Among 12 crystals of space group R-3m that contain fluorine, one with a minimum direct gap of 0.83 eV (tolerance 0.20 eV) is wanted. Candidates are calculated singly with PBE in FLEUR. All calculations start from structures relaxed with PBEsol. The mean atomic mass of each candidate is already known:

| candidate | mean atomic mass (u) |
|---|---|
| AgHF2 | 37 |
| YOF | 41 |
| Na3Ag2F5 | 38 |
| LuSF | 75 |
| Na2BrF | 36 |
| SrMgF4 | 31 |
| NaHF2 | 15 |
| LuOF | 70 |
| LuTeF | 107 |
| CsLuF4 | 64 |
| LuSeF | 91 |
| Na3Li2F5 | 18 |

Previous results for crystals of space group R-3m that contain fluorine show mean atomic mass and minimum direct gap moving in opposite directions in most cases, with a higher mean atomic mass usually paired with a smaller minimum direct gap. This guides the selection.

The search begins with SrMgF4, whose minimum direct gap is 6.46 eV. That is too high, so a crystal with a higher mean atomic mass comes next: LuTeF, with a mean atomic mass of 107 u. It gives 0.80 eV. This is the crystal the search was looking for.